The task is to find the biaxial strain in the (001) plane at which the mean nearest-neighbour distance of Al5AuW2 (P4/mmm) reaches 2.782 Å, within 0.002 Å. Calculations with PBE in GPAW answer this. Calculations are available only at 0, +0.5, +1 and +1.5 %.

At +0.5 %, the first run gives 2.768 Å.

A result that is too low calls for a change of setting. The change is chosen because stretching a crystal usually moves its atoms apart. +1 % is taken next. It yields 2.781 Å. This value is close enough to the target. The search is complete.